Biaxial strain in the (001) plane as a route to a target volume per atom in SrTiZnNi2 (Amm2)

Task: find the biaxial strain in the (001) plane that gives SrTiZnNi2 (Amm2) a volume per atom of 17.55 Å³, within 0.03 Å³. The answer comes from PBEsol calculations done in Quantum ESPRESSO 7.5. A run can be set up at -2, -1, 0, +1 and +2 %, but not at any other setting.

The first run, at 0 %, gives 17.70 Å³. So far the result is too high. It is known that stretching a crystal usually gives it more volume. This points to −2 % as the next setting, which gives 17.41 Å³. A linear estimate from the last two runs points to about −1.0 %. The closest setting on offer is −1 %. It gives 17.56 Å³. That lies within the tolerance around the target of 17.55 Å³. The search stops here.